## Finding a suitable density among crystals of space group P2_1/m

The question addressed here is which of 12 crystals of space group P2_1/m reaches a density of 5.4 g/cm³, allowing a deviation of 0.2 g/cm³. Candidates were calculated singly with PBE in Quantum ESPRESSO.

The following table gives the previously known mean atomic mass for every candidate.

```
candidate	mean atomic mass (u)
Y2O3	45
ZrTiSi4	42
ZrHfSi2	81
MgSnO2	44
Ge2SiN4	33
LaLuO3	72
ZrHfNbN3	67
PbSO3	57
TaNbO5	51
Zr2CoP	68
Si2GeP4	36
Ni2SiGe	55
```

In earlier results for crystals of space group P2_1/m, crystals with a higher mean atomic mass have mostly shown a higher density. This observation is used to choose among the candidates.

The first candidate is ZrHfNbN3, whose density comes out as 9.7 g/cm³.

As the result exceeds the target, the search moves to a lower mean atomic mass. The next candidate, Ge2SiN4 (33 u), yields 4.5 g/cm³.

To raise the result, a candidate with a higher mean atomic mass is needed. ZrTiSi4, at 42 u, gives 4.5 g/cm³.

As the result falls short of the target, the search moves to a higher mean atomic mass. The next candidate, TaNbO5 (51 u), yields 5.9 g/cm³.

The last two results define a straight line. It reaches the target at a mean atomic mass of about 48 u. Among those left, Y2O3 is closest, at 45 u, and gives 5.4 g/cm³.

Since the value is within the tolerance, this crystal is identified as the one sought, and no further candidates need to be examined.